Calculations with MACE-MPA-0 in MACE are carried out at several values of the share of In replaced by Sc until the lattice parameter c of In2O3 (R-3c) lies within 0.0200 Å of 14.8281 Å. Results can be obtained at 0, 25, 50, 75 and 100 % and at no other setting.

At 75 %, the starting point, the result is 14.5625 Å. With the value too low and only one run available, the direction is unknown, and a second run at 50 % returns 14.6304 Å. The previous step moved towards the target without reaching it. Continuing to 25 % yields 14.7411 Å. A straight line through the last two runs reaches the target at about 5 %. The nearest available setting, 0 %, gives 14.8337 Å. This falls within the tolerance of the target, so the search ends.